### Density across crystals of space group R3m that contain nickel: searching for a target value

Out of 10 crystals of space group R3m that contain nickel, the goal is one with a density of 8.41 g/cm³, within 0.20 g/cm³. Candidates are calculated one after another with EAM in LAMMPS.

For each candidate the mean atomic mass is already available:

| candidate | mean atomic mass (u) |
|---|---|
| Fe2CoNi2Pt3 | 109.2 |
| Co2NiCu | 60.0 |
| Co2NiPt | 92.9 |
| FeCoNi2 | 58.0 |
| CoNi2Cu | 60.0 |
| CoNi2Pd2 | 77.8 |
| FeNiPdPt | 104.0 |
| Fe4CoNi3 | 57.3 |
| Fe2Co2Ni2PdPt | 81.1 |
| Co2NiPd2 | 77.9 |

A rule of thumb from earlier work on crystals of space group R3m that contain nickel: where the mean atomic mass is higher, the density is mostly higher. This guides the choice here. The calculation for CoNi2Pd2, the first candidate, gives 10.09 g/cm³. Too high. A lower mean atomic mass should help, so CoNi2Cu is next, with a mean atomic mass of 60.0 u, and it gives 8.92 g/cm³. The result is above the target, so I moved to a crystal with a lower mean atomic mass, namely Fe4CoNi3 (57.3 u). That gives 8.44 g/cm³. So this crystal is the one, found after three runs.